To find which of 12 crystals that contain selenium has a band gap of 0.74 eV within 0.10 eV, I calculated the band gap for one candidate at a time with GLLB-SC in GPAW. The crystal structures were relaxed beforehand with PBEsol, not with the method used for these values.

Here are the candidates with their mean atomic mass, which is known beforehand.

| candidate | structure | mean atomic mass (u) |
|---|---|---|
| Mg5CdSe6 | P3m1 | 59 |
| Pb3TeSeS | I4mm | 143 |
| BaSeS3 | P2_1/m | 62 |
| Mg5Cd3Se8 | P222 | 68 |
| ZnCdSe2 | P-4m2 | 84 |
| SrSe | rock salt | 83 |
| NaTlSb2Se4 | C2/m | 98 |
| GeSnSeS | Pmc2_1 | 76 |
| Mg6SeS5 | P31m | 32 |
| Zn2Pb2SeS3 | P3m1 | 90 |
| Be4TeSe3 | P-43m | 50 |
| SnPb2Te2Se | P-3m1 | 145 |

A rule of thumb from earlier work on crystals that contain selenium: where the mean atomic mass is higher, the band gap is mostly smaller. This guides the choice here.

1. I started with Mg6SeS5, which gives 6.03 eV.
2. The result is above the target, so I moved to a crystal with a higher mean atomic mass, namely Pb3TeSeS (143 u). That gives 0.78 eV.

So this crystal is the one, found after two runs.